I ask at which biaxial strain in the (001) plane the mean nearest-neighbour distance of AlGa (C2/m) reaches 2.8133 Å, within 0.0008 Å, and answer this with PBEsol calculations in SIESTA. Calculations were feasible at 0, +1, +2 and +3 % and at no other setting.

My first run, at 0 %, gives 2.8191 Å.
I began at an extreme of the setting range and obtained a value above the target. That left settings on one side only, and I continued with +1 %, which yielded 2.8136 Å.
The result agrees with 2.8133 Å within the tolerance, which concluded the search. In total I made two runs.